The aim is to find the biaxial strain in the (110) plane for which Ga3SbP2 (I-4m2) has a minimum direct gap of 0.403 eV, to within 0.010 eV. Calculations with PBEsol, carried out in VASP, serve this purpose. Only the settings -4.5, -3, -1.5 and 0 % are accessible to calculation.

An initial calculation at 0 % yields 0.437 eV.
The search began at the edge of the range of settings, where the computed value proved too high. All remaining candidates lie on a single side, and among them −1.5 % is examined next, with a result of 0.384 eV.
The settings −1.5 % and 0 % are adjacent among those available, and the target of 0.403 eV lies between their results, yet neither result falls within the tolerance. The closer of the two is −1.5 %, with 0.384 eV. Linear interpolation between the two results places the target at about −1.0 %.